Which of 8 crystals that contain barium has a maximum zone-centre phonon frequency without LO shift of 203.28 cm⁻¹, within 10.00 cm⁻¹? The candidates were calculated one at a time with PBEsol in VASP 6.6.1 to answer this. For each candidate, the bulk modulus is already known from previous calculations and is shown below.

```
candidate         structure  bulk modulus (GPa)
BaNa2S2               P-3m1                36.9
BaCl2                  Pnma                33.2
Ba2BrN                 R-3m                43.5
BaNaP                 P-62m                36.5
BaCu2O2            I4_1/amd                76.9
BaZrO3     cubic perovskite               163.4
BaAlSn                P-6m2                41.2
BaAlGe               I4_1md                46.1
```

For crystals that contain barium, previous results indicate that the maximum zone-centre phonon frequency without LO shift is mostly higher when the bulk modulus is higher, and the search made use of this.

The first calculation, for BaNa2S2, gives a maximum zone-centre phonon frequency without LO shift of 219.01 cm⁻¹. To bring the value down, the search moves to a lower bulk modulus and takes BaCl2 (33.2 GPa), which gives 204.52 cm⁻¹. This is the crystal the search was looking for, so no further candidates were examined.